Controlling the density of FePt (P4/mmm) through the biaxial strain in the (001) plane

We searched for the biaxial strain in the (001) plane that brought the density of FePt (P4/mmm) to 14.973 g/cm³, within 0.030 g/cm³, using SevenNet-0 calculations performed with SevenNet. The grid of settings comprised -1.6, -0.8, 0, +0.8 and +1.6 % only.

A first calculation was made at 0 % and gave 14.827 g/cm³. Because stretching a crystal usually lowers its density, and the result up to that point was too low, -1.6 % was chosen next. It gave 15.122 g/cm³.

A linear estimate from the last two runs placed the target near -0.79 %, so the next run was made at -0.8 %, the closest available setting. It gave 14.967 g/cm³. The value was within the tolerance, and the search was complete after three runs.

The following table summarizes every run carried out for this section, in chronological order.

```
strain (%)  density (g/cm³)
0                    14.827
-1.6                 15.122
-0.8                 14.967
```